## Which of the crystals that contain niobium has the wanted elastic constant C33

Target: elastic constant C33 equal to 294 GPa within 20 GPa, among 13 crystals that contain niobium. Method PET-OMat-S, code UPET 0.3.1, one candidate per run.

The table lists the mean nearest-neighbour distance for each candidate, from previous calculations.

```
candidate          mean nearest-neighbour distance (Å)
Nb2RuC (P6_3/mmc)                                2.341
TaNbCo9W (R3m)                                   2.491
NbGa2Ru (I-4m2)                                  2.761
NbAlC2 (P-6)                                     2.094
HfNb2WN2 (P4mm)                                  2.183
Nb3ZnNi (I4mm)                                   2.722
TaNb2VN4 (R3m)                                   2.144
NbAl2Ni (I-4m2)                                  2.701
Nb5MoN6 (P-6m2)                                  2.208
Nb2Cr2C3 (I4/mmm)                                2.068
NbMo5N6 (P-3m1)                                  2.179
Nb4W3 (R3m)                                      2.766
Nb5P6 (P6_3/mcm)                                 2.520
```

For crystals that contain niobium, previous results show a trend: larger mean nearest-neighbour distance, mostly lower elastic constant C33. The choice of candidates follows it.

I started with NbMo5N6. Result: 754 GPa.

That is above target. Next is Nb4W3, with a larger mean nearest-neighbour distance of 2.766 Å. Result: 289 GPa.

That is close enough to 294 GPa to be within the tolerance, so this crystal is the one sought.